Thickness of a film with (110) faces as a handle on the density of states near the Fermi level of AlCo (CsCl type)

For AlCo (CsCl type), we want the thickness of a film with (110) faces that gives a density of states near the Fermi level of 0.55 states/eV per atom within 0.01 states/eV per atom. Calculations with r2SCAN in VASP 6.6.1 settle this. All calculations start from structures relaxed with PBE. Only the settings 6, 8.1, 10.1 and 12.1 Å are available for runs.

The search begins with a run at 8.1 Å, which gives 0.63 states/eV per atom.

The value is above the target. Since one run gives no direction, we try 6 Å next, which gives 0.77 states/eV per atom.

The result moved further from the target. Going the other way, to 12.1 Å, gives 0.48 states/eV per atom.

The target lies between the results at 8.1 Å and 12.1 Å, so we try 10.1 Å, which lies between them. It gives 0.55 states/eV per atom.

That is close enough to the target of 0.55 states/eV per atom, and the search stops.